The question is which of 13 crystals of space group P31m has a band gap of 1.303 eV, within 0.100 eV. I calculated candidates one at a time using HSE06 in VASP. The table below gives the volume per atom of each candidate, taken from earlier calculations.

| candidate | volume per atom (Å³) |
|---|---|
| AlIn2Si3C3N3 | 11.7 |
| In6AsN5 | 17.1 |
| Al2GaAg3S6 | 18.5 |
| Al2InSi3C3N3 | 11.0 |
| Zn6TeS5 | 21.3 |
| Si6Ge5C | 18.9 |
| MgZn3Cd2S6 | 22.2 |
| Sc6AsN5 | 15.8 |
| Cd5HgSe6 | 29.1 |
| CdHg5Se6 | 29.4 |
| Al3B3SbP2N3 | 12.3 |
| Al6AsN5 | 11.9 |
| Zn6Te5S | 27.3 |

I chose the next candidate using a trend from earlier results for crystals of space group P31m: where the volume per atom is larger, the band gap is mostly smaller.

1. The search starts at In6AsN5, whose band gap is 0.434 eV.
2. Too low. I moved to Al3B3SbP2N3, whose volume per atom is smaller at 12.3 Å³, and got 1.329 eV.

That is close enough to 1.303 eV, so the search ends with this crystal.